For Mg2SeS (P3m1), the pressure required to bring the mean nearest-neighbour distance to 2.47 Å, within 0.01 Å, was established by a series of PBE calculations with VASP. Runs can be performed only at the settings 0, 2, 4 and 6 GPa, and no intermediate values are accessible.

The first calculation, performed at 0 GPa, yielded 2.50 Å. The value obtained so far was too high. Since pressure usually brings the atoms closer together, the search moved to 4 GPa, which gave 2.44 Å. Linear estimation from the last two runs gives approximately 2.0 GPa. The calculation was therefore performed at 2 GPa, the nearest setting available, and gave 2.47 Å. Agreement within the tolerance was thereby reached after three runs, and the search was ended.